### Selecting from crystals of four elements by mean nearest-neighbour distance

This search asks which of 17 crystals of four elements has a mean nearest-neighbour distance of 2.583 Å, within 0.030 Å. We calculate the mean nearest-neighbour distance with PW91 in SIESTA 5.4.2, one candidate at a time.

The table below lists the mean atomic mass of each candidate, which is already known.

```
candidate            mean atomic mass (u)
ZrTa2NbN4 (P2/m)                     75.3
BaAl2PbO6 (P4/mmm)                   49.4
Cs2AuPtO6 (Fm-3m)                    75.4
Si3GeSn2N8 (Pm)                      36.2
SrCaSn2O6 (P4/mmm)                   46.1
Sr2Cu3I2O4 (I4/mmm)                  62.2
GaInSbP (R3m)                        84.3
YPd2B2C (I4/mmm)                     55.9
MgHg4SeS4 (R3m)                     103.4
AlNiCuAu (F-43m)                     86.5
ZrSnPb2O6 (R3m)                      72.0
Mg2Zn2HgO5 (R3m)                     46.0
BaSrTi2O6 (P4mm)                     41.7
Li2TiWO6 (R3)                        34.2
GaInSbP (Pmm2)                       84.3
Ba4GeTe4Se (R3m)                    121.1
Ca2Ti2SO5 (Amm2)                     28.8
```

This trend holds for crystals of four elements in earlier results: as the mean atomic mass gets higher, the mean nearest-neighbour distance mostly gets larger. It guides which candidate comes next.

BaSrTi2O6 comes first and gives a mean nearest-neighbour distance of 2.092 Å.

To raise the value, the next candidate is Cs2AuPtO6, with a higher mean atomic mass of 75.4 u. It gives 2.212 Å.

That is too low, so the next candidate has a higher mean atomic mass: MgHg4SeS4, at 103.4 u. It gives 2.572 Å.

This crystal meets the target, and the search ends.